### Finding the right density among crystals that contain oxygen

We looked among 13 crystals that contain oxygen for one whose density came to 2.65 g/cm³, within 0.20 g/cm³, calculating one candidate after another with MACE-MPA-0 in MACE. For each candidate, the mean atomic mass was known beforehand:

```
candidate          mean atomic mass (u)
Ta2Ge2O7 (Fd-3m)                     56
Zr2TiO6 (Immm)                       36
Si3TeO8 (C2)                         28
AlTlCO (P6_3mc)                      65
Zr6NbGeO16 (C2)                      40
CaCO3 (Pnma)                         20
Sc2O3 (Pna2_1)                       28
SrCaSn2O6 (I-42m)                    46
Sr3Ni2O5 (Immm)                      46
ZrGeO4 (P2/c)                        38
Mg2TiGeO6 (C2/m)                     27
SrTiO3 (P4mm)                        37
MgCdO2 (R-3m)                        42
```

Earlier results for crystals that contain oxygen showed that those with a higher mean atomic mass mostly had a higher density, and this guided the choice. First came Zr2TiO6, and its density turned out to be 5.58 g/cm³. With the result too high, the next pick was CaCO3, whose mean atomic mass was lower at 20 u. It gave 2.59 g/cm³. That was close enough to 2.65 g/cm³, so this crystal was the one the search had been looking for. It took two runs.